## Finding the strain along [010] under uniaxial stress at which FePd2Pt (Pmmm) reaches a set transverse strain

The question is at which strain along [010] under uniaxial stress the transverse strain of FePd2Pt (Pmmm) comes to −0.592 %, within 0.060 %. The runs use PBEsol in VASP. Runs are possible only at -1.6, -0.8, +0.8 and +1.6 %.

The search starts at −0.8 %. The result is 0.322 %. The value so far is too high. Since a crystal that is stretched in one direction usually shrinks across it, the next setting is +0.8 %. It gives −0.307 %. Drawing a straight line through the last two results points to about +1.52 %. The next run is at +1.6 %, the nearest possible. It gives −0.599 %. The result is close enough to the target. No further run is needed.